We had 12 crystals that contain bromine and wanted one with an effective electron mass of 0.436 mₑ, give or take 0.007 mₑ. Each candidate took its own GLLB-SC calculation in GPAW, one after the other. The geometries came from an earlier relaxation with r2SCAN. Here is the minimum direct gap for each candidate, as known from earlier calculations.

```json
[
  {"candidate": "CsPbBrCl2", "structure": "P4/mmm", "minimum direct gap (eV)": 3.095},
  {"candidate": "RbBr", "structure": "rock salt", "minimum direct gap (eV)": 8.428},
  {"candidate": "CsCu2Br3", "structure": "Cmcm", "minimum direct gap (eV)": 3.678},
  {"candidate": "Rb2SnBr6", "structure": "Fm-3m", "minimum direct gap (eV)": 2.811},
  {"candidate": "RbPbBr3", "structure": "cubic perovskite", "minimum direct gap (eV)": 2.925},
  {"candidate": "K2SeBr6", "structure": "Fm-3m", "minimum direct gap (eV)": 3.254},
  {"candidate": "KBrO3", "structure": "R3m", "minimum direct gap (eV)": 5.772},
  {"candidate": "LiBr", "structure": "rock salt", "minimum direct gap (eV)": 8.416},
  {"candidate": "SnBrCl", "structure": "Cmmm", "minimum direct gap (eV)": 3.125},
  {"candidate": "NaBr", "structure": "rock salt", "minimum direct gap (eV)": 7.884},
  {"candidate": "KBr", "structure": "rock salt", "minimum direct gap (eV)": 8.483},
  {"candidate": "InBr", "structure": "Cmcm", "minimum direct gap (eV)": 2.216}
]
```

We relied on a trend from earlier results for crystals that contain bromine: a larger minimum direct gap mostly came with a larger effective electron mass.

We picked LiBr to start with, and it came out at 0.371 mₑ. To bring the value up, the next pick had a larger minimum direct gap. It was KBr, whose minimum direct gap was 8.483 eV, and the result was 0.435 mₑ. That matched 0.436 mₑ, which made this the crystal we had been after.